We seek the pressure at which BaZrAl2O6 (R32) attains a lattice parameter a of 5.3145 Å to within 0.0050 Å, determining it through PBE calculations in VASP 6.6.1. Only the settings 0, 4, 8 and 12 GPa are accessible to the calculations, which restricts the comparison to these points.

The search begins at 0 GPa, where the result is 5.3880 Å. The result so far was too high, and since pressure usually shortens the lattice parameters, the next run used 4 GPa, which gave 5.3507 Å. Drawing a straight line through the last two points suggests roughly 7.9 GPa, so the run is made at the nearest setting, 8 GPa, which yields 5.3172 Å. As this result falls within the tolerance around the target of 5.3145 Å, the search stopped at this point.